**Identifying a crystal with a given Debye temperature among crystals of space group Cmc2_1 that contain phosphorus**

Which of 8 crystals of space group Cmc2_1 that contain phosphorus has a Debye temperature of 416.1 K (tolerance 20.0 K)? Candidates are evaluated sequentially with PET-OMat-S in UPET. Previously calculated volumes per atom for all candidates are as follows.

```
candidate  volume per atom (Å³)
B3P2N                       9.6
Sr2ZnAsP                   26.7
Ba2PbP2                    33.1
GaIn2P3                    24.4
Al3As2P                    22.6
Al2InP3                    22.5
Al3PN2                     13.2
Al3P2N                     16.6
```

For crystals of space group Cmc2_1 that contain phosphorus, a lower Debye temperature is mostly found together with a larger volume per atom, according to earlier results. Candidates are chosen accordingly.

Initial candidate: Al3P2N, with 615.1 K. Since the result is too high, the next candidate has a larger volume per atom. Al2InP3, with 22.5 Å³, gives 418.8 K. This crystal is therefore identified as the one sought, and no further candidates are examined.